At what biaxial strain in the (001) plane would the density of MgGa4CdO8 (F-43m) reach 5.945 g/cm³, within 0.008 g/cm³? Calculations with PBEsol in VASP were used to find out. Only a fixed set of settings was available for the simulations: -2, -1, 0, +1 and +2 %.

The initial run was made at 0 % and gave 5.857 g/cm³. The value so far was too low. Since stretching a crystal usually lowers its density, the next run used -1 %, which gave 5.897 g/cm³.

The last two runs, joined by a straight line, pointed to roughly -2.2 %. At -2 %, the closest setting on offer, the result was 5.940 g/cm³. The value was within the tolerance of the target, which ended the search after three runs.